### Finding the pressure that gives HgSiN2 (P3m1) a target lattice parameter a

This section searches for the pressure at which HgSiN2 (P3m1) has a lattice parameter a of 3.0747 Å, within 0.0040 Å. The runs use PBE in VASP 6.6.1. At present, the runs are limited to 0, 2.5, 5, 7.5 and 10 GPa.

Starting at 0 GPa gives a value of 3.1380 Å. It is known that pressure usually shortens the lattice parameters. With the current value too high, the next setting is 5 GPa, and it gives 3.0949 Å. Following a straight line through the last two points, the target should be reached near 7.3 GPa. At 7.5 GPa, the closest available setting, the result is 3.0758 Å. Since this lies within the tolerance of the target, no further runs are needed.

The table below lists every run described above, in the order in which they were made.

| pressure (GPa) | a (Å) |
|---|---|
| 0 | 3.1380 |
| 5 | 3.0949 |
| 7.5 | 3.0758 |